The objective was a minimum optical phonon frequency of 113.9 cm⁻¹ (tolerance 0.6 cm⁻¹) for FePI (Pmn2_1), adjusted through the strain along [010] under uniaxial stress. Runs were done in VASP 6.6.1 with PBEsol. Runs were restricted to -2, -1, 0, +1 and +2 %.

The starting point was −2 %. The result was 122.0 cm⁻¹. The initial setting was at one end of the range, and the result was too high. All remaining candidates lay on one side of it. The next run used −1 % and gave 119.4 cm⁻¹.

A straight-line estimate through the last two results gave roughly +1.1 %. Rounded to the nearest available setting, +1 %, this yielded 113.9 cm⁻¹. The result met the target of 113.9 cm⁻¹ within the tolerance, so no further runs were made.

The runs described above are listed below in the order in which they were carried out.

| strain (%) | min. optical phonon at Γ (cm⁻¹) |
|---|---|
| −2 | 122.0 |
| −1 | 119.4 |
| 1 | 113.9 |